**Search among crystals of three elements for a given formation energy**

Which of 11 crystals of three elements has a formation energy of -0.75 eV/atom, within 0.10 eV/atom? We calculate the formation energy for one candidate at a time with HSE06 in VASP 6.6.1. For each candidate, the volume per atom is known from earlier calculations. The table shows these values.

```
candidate         volume per atom (Å³)
MgZnS2 (Pmc2_1)                  21.30
SrTiO3 (I4/mcm)                  11.84
Li3PO4 (I-42m)                    9.60
CdSnO3 (R-3)                     13.07
CaZrO3 (I4/mcm)                  13.15
Ga3InS6 (P1)                     23.08
CsPbBr3 (Pnma)                   39.53
In2CdO4 (spinel)                 13.95
Nb6AlIn (Pm-3)                   17.74
ZnSiO3 (R-3)                      9.00
Ba5TeSe4 (I4/m)                  37.89
```

For crystals of three elements, earlier results link the two properties. Those with a larger volume per atom mostly have a higher formation energy. The next candidate is chosen on this basis.

The search begins with MgZnS2, which gives -1.24 eV/atom.

Too low. We pick a candidate with a larger volume per atom, Ga3InS6 (23.08 Å³). The result is -0.74 eV/atom.

This crystal is the match. The search took two runs.